For Zn2Si (antifluorite), the biaxial strain in the (001) plane is varied until the mean nearest-neighbour distance is within 0.001 Å of 2.516 Å. All runs use r2SCAN in the unnamed plane-wave code. The permitted settings are -2, -1, 0, +1 and +2 %. No other values can be requested.

The search starts at +1 %, which gives 2.535 Å. The current value is too high. Since stretching a crystal usually moves its atoms apart, the next setting is 0 %, which gives 2.529 Å.

The last two runs, joined by a straight line, give an estimate of -2.2 %. At -2 %, the nearest setting available, the result is 2.516 Å. This value meets the target within the tolerance, and the search is finished after three runs.